Using the unnamed code with r2SCAN, runs at several values of the biaxial strain in the (0001) plane are made until the density of Cd5Se2S3 (R3m) is within 0.008 g/cm³ of 5.133 g/cm³. Runs are available only at the following settings: -1, 0, +1 and +2 %.

At +2 %, the starting point, the result is 4.962 g/cm³. At this point the value is too low. We know that stretching a crystal usually lowers its density. Following that, the next choice is 0 %, and the result is 5.071 g/cm³.

A linear estimate from the last two runs points to about -1.1 %. The run is made at -1 %, the nearest available setting, and yields 5.128 g/cm³. The result lies within the tolerance, and the search is finished.